This page records a search among 10 crystals that contain strontium for an electronic permittivity of 3.55 (tolerance 0.08). Each candidate was calculated individually with PBE as implemented in VASP 6.6.1. The table below gives, for each candidate, the minimum direct gap obtained in earlier calculations.

| candidate | minimum direct gap (eV) |
|---|---|
| Sr2HfSnO6 (P4/mbm) | 2.70 |
| SrTiO3 (R3m) | 2.63 |
| SrYGaO4 (I4mm) | 4.06 |
| CsSrF3 (cubic perovskite) | 6.22 |
| BaSrZr2O6 (Amm2) | 3.52 |
| SrBrF (P4/nmm) | 4.99 |
| Sr2TiPbO6 (P4mm) | 1.23 |
| SrBe3O4 (P-62c) | 4.11 |
| BaSrHfSnO6 (I-4) | 3.77 |
| SrHCl (P4/nmm) | 4.04 |

Earlier results for crystals that contain strontium show that those with a larger minimum direct gap mostly have a lower electronic permittivity. This tendency guides the choice of the next candidate.

The value obtained for CsSrF3, the starting candidate, is 2.20. The value lies below the target. SrBe3O4, whose minimum direct gap is smaller at 4.11 eV, is therefore calculated next and gives 3.14. Linear estimate from the last two points: target at a minimum direct gap of about 3.19 eV. Closest remaining candidate: BaSrZr2O6, at 3.52 eV. Result: 4.72. Linear estimate from the last two results: a minimum direct gap of about 3.96 eV. The closest remaining candidate is SrHCl, at 4.04 eV. It gives 3.51. This crystal meets the target within the tolerance and is the one sought.